At which pressure does W3Si4Ge2 (Cm) reach a lattice parameter c of 9.56 Å, within 0.01 Å? Runs with LDA in SIESTA answer this. The available settings are 0, 2, 4 and 8 GPa, and no others can be run.

First run at 2 GPa gives 9.64 Å.

Current result: too high. Because pressure usually shortens the lattice parameters, 8 GPa is the setting to try next. The run gives 9.56 Å. Close enough to the target of 9.56 Å. Search finished.